Finding the thickness of a film with (001) faces at which LiAlO2 (P4_12_12) reaches a target electron affinity

I search for the thickness of a film with (001) faces that brings the electron affinity of LiAlO2 (P4_12_12) to 2.02 eV ± 0.01 eV, calculating with HSE06 in VASP 6.6.1. The geometries come from an earlier relaxation with PBEsol. I can run calculations only at the following settings: 4.7, 7.8, 11 and 14.1 Å.

The first run, at 4.7 Å, gives 2.16 eV. My first run used the setting at one end of the range, and its result came out too high. That leaves only settings on one side, so I ran 11 Å next, which gives 2.01 eV. The value is close enough to 2.02 eV, so I end the search after two runs.